**Finding a chosen electron affinity among films that contain oxygen**

The target is an electron affinity of 2.223 eV, within 0.200 eV. There are 13 films that contain oxygen to choose from. Candidates are calculated one by one, using r2SCAN in the unnamed plane-wave code.

We start from known values. Earlier calculations give the band gap of all candidates, listed here.

```
candidate	crystal structure	film	band gap (eV)
CdO(001)	P4_2/mnm	7.2 Å	0.89
YVO4(101)	I4_1/a	13.7 Å	3.34
WSiO4(110)	I4_1md	4.3 Å	0.90
LiInO2(100)	I4_1/amd	8.7 Å	2.43
Sr2TiSnO6(100)	I4/m	11.3 Å	3.24
Li2SiO3(110)	Cmc2_1	4.6 Å	4.71
NaTaO3(11-20)	R3c	11.0 Å	3.57
La2O3(11-20)	P-3m1	9.8 Å	3.12
Li2O(010)	Pnma	7.7 Å	3.08
SiO2(101)	P4_12_12	4.1 Å	6.41
MgZn4O5(100)	C2/m	4.3 Å	0.21
Mn2As2O7(110)	C2/m	15.7 Å	1.37
ZrTi3O8(100)	Cmmm	9.7 Å	1.91
```

Earlier results cover films that contain oxygen. In them, the electron affinity is mostly smaller where the band gap is larger. This helps decide which candidate to try.

The first candidate is LiInO2(100). Its electron affinity comes out at 3.240 eV. Too high. The next candidate needs a larger band gap. That is NaTaO3(11-20), at 3.57 eV. Its result is 3.301 eV. Against the rule of thumb, NaTaO3(11-20) moved the result away from the target. The band gap is not the only factor. The search continues. Since the value was above the target, we chose a crystal with a larger band gap. The choice was Li2SiO3(110), at 4.71 eV, which gave 2.073 eV. The search ends here. This crystal is the one sought.